Biaxial strain in the (001) plane as a control on the density of TaNbO5 (P2_1/m)

This search looks for the biaxial strain in the (001) plane that brings the density of TaNbO5 (P2_1/m) to 6.23 g/cm³ within 0.02 g/cm³. All runs use PET-OMAD-S in UPET 0.3.1. Runs are possible at -1.5, 0, +1.5 and +3 % only, so the answer has to be one of these settings.

The first run, at 0 %, gives 6.10 g/cm³.
With the value too low, the choice of the next setting follows from the fact that stretching a crystal usually lowers its density. It is -1.5 %, with a result of 6.24 g/cm³.
That result lies close enough to 6.23 g/cm³, so no further run is needed.
For exactly 6.23 g/cm³, interpolation between the runs gives about -1.39 %.